# Matching a wanted effective hole mass within a set of crystals that contain germanium

Among 12 crystals that contain germanium, we look for one whose effective hole mass is 0.52 mₑ, to within 0.08 mₑ. Each candidate is calculated separately with PBEsol, using VASP 6.6.1. The crystal structures used here had been relaxed beforehand with PBE.

Earlier calculations provide the minimum direct gap of every candidate, which we collect here.

| candidate | minimum direct gap (eV) |
|---|---|
| InCuGeS4 (I-4) | 1.05 |
| Cs2RbGe3I9 (P-3m1) | 0.58 |
| Zn2SiGeN4 (Pc) | 2.41 |
| GeC2O6 (C2) | 4.44 |
| Si13Ge3 (Pm) | 0.59 |
| Zr3Hf3Ge2O16 (C2) | 4.20 |
| Zr3Ge3N8 (R3) | 1.22 |
| Al2GeSnO6 (R3) | 1.89 |
| Si4GeC5 (P3m1) | 2.77 |
| Zr2HfGeO8 (Imm2) | 2.03 |
| Cs2Ge2Br3Cl3 (P-4m2) | 0.80 |
| Ti2CdGeO6 (R3) | 1.78 |

The choice is guided by what earlier results show for crystals that contain germanium. Within this group, a larger minimum direct gap mostly comes with a larger effective hole mass.

The first candidate is Si13Ge3, and its effective hole mass comes out as 0.19 mₑ. This is too low, so we turn to a crystal with a larger minimum direct gap: InCuGeS4, whose minimum direct gap is 1.05 eV. It gives 0.48 mₑ. This is close enough to the target, so we have found the crystal in question.